The aim is the strain along [0001] under uniaxial stress that brings the band gap of K4TaSbO6 (P3) to 3.16 eV within 0.01 eV. The calculations use PBE in CP2K 2026.2. Calculations are available only at -4.5, -3, -1.5 and 0 %.

The first run, at 0 %, gives 3.07 eV.

At the extreme setting the first result was too low, which leaves settings on one side only. The next run, at -3 %, gave 3.20 eV.

Drawing a straight line through the last two results gives about -2.1 % for the target. At -1.5 %, the nearest setting available, the result is 3.14 eV.

Neither -3 % nor -1.5 % reaches 3.16 eV within the tolerance, although the two neighbouring settings bracket it. A linear fit through both results gives about -2.0 %. The best available setting is -1.5 %, with 3.14 eV.